### Finding the pressure that gives Te (P3_121) the wanted mean nearest-neighbour distance

We're searching for the pressure that gives Te (P3_121) a mean nearest-neighbour distance of 2.8171 Å, plus or minus 0.0010 Å, by running HSE06 in VASP at several settings. The set of possible runs is limited to 0, 0.5, 1, 1.5 and 2 GPa.

At 0 GPa, the first calculation comes out at 2.7952 Å. So the opening run was at the edge of the range, and it gave too low a value. There is no room to go further out, which means every remaining candidate is on one side. We take 1 GPa next and get 2.8119 Å. Using a straight line through the two latest runs, we'd expect the target at about 1.31 GPa. We run the nearest setting, 1.5 GPa, and get 2.8167 Å. So the result falls within the tolerance, and the search is finished after three runs.

For reference, here is every run in the order it was made.

```
pressure (GPa)  mean nearest-neighbour distance (Å)
0                                            2.7952
1                                            2.8119
1.5                                          2.8167
```